## A crystal with a chosen density among crystals that contain selenium

To find, among 9 crystals that contain selenium, the one with a density of 5.685 g/cm³, within 0.100 g/cm³, I calculated the candidates one by one using PBEsol in VASP 6.6.1.

Below is a table of the candidates with their mean atomic mass, known in advance.

```
candidate      structure  mean atomic mass (u)
Cd6Te3Se2S          P31m                 103.9
Mg2Hg2SeS3          Fmm2                  78.1
Sn6TeSe2S3          P2/m                  91.2
Mg4TeSe3           P-43m                  57.7
HgCdSe2              R3m                 117.7
BeCdTeSe            Pmm2                  82.0
MnBiSe2I            C2/m                 109.8
AlGaAg2Te2Se2         C2                  90.7
Na4TeSeO6             P3                  32.9
```

Since earlier results for crystals that contain selenium show that a higher mean atomic mass mostly comes with a higher density, I let this guide the choice.

For Na4TeSeO6, the first one I calculated, the result was 3.679 g/cm³. To bring the value up, the next candidate needed a higher mean atomic mass, so I took Mg2Hg2SeS3 (78.1 u), which gave 5.239 g/cm³. From a straight line through the last two results I estimated a mean atomic mass of about 91.0 u, and Sn6TeSe2S3, at 91.2 u, was the closest one still untried. Its result was 5.848 g/cm³. On a straight line through the previous two points the target falls at a mean atomic mass of about 87.7 u. Taking the nearest candidate left, AlGaAg2Te2Se2 (90.7 u), gave 5.591 g/cm³. That makes this crystal the one being looked for, and the search stops here.